Among 10 crystals of three elements, we seek one whose shear modulus is 25.2 GPa within 2.0 GPa, calculating candidates one by one with r2SCAN in VASP. The table below lists the mean nearest-neighbour distance of every candidate, taken from earlier calculations.

```
candidate          mean nearest-neighbour distance (Å)
GaInAs2 (P-4m2)                                  2.518
SrCaS2 (P4/mmm)                                  2.944
Rb2PbCl6 (Fm-3m)                                 2.782
CdGeAs2 (I-42d)                                  2.498
ThRu2Ge2 (I4/mmm)                                2.612
Ga4As3P (P-43m)                                  2.408
In3SbAs2 (P3m1)                                  2.674
HfSnO4 (Cmmm)                                    2.069
Sc3AlO (Pm-3m)                                   2.372
In2SbP (P-4m2)                                   2.656
```

Among crystals of three elements, a larger mean nearest-neighbour distance mostly goes with a lower shear modulus, according to earlier results. The search uses this trend to pick the next candidate.

The search opens with HfSnO4, at 105.2 GPa. With the result above the target, the search moves to a larger mean nearest-neighbour distance and takes In3SbAs2 (2.674 Å), which gives 25.7 GPa. This crystal meets the target of 25.2 GPa, so the search ends after two runs.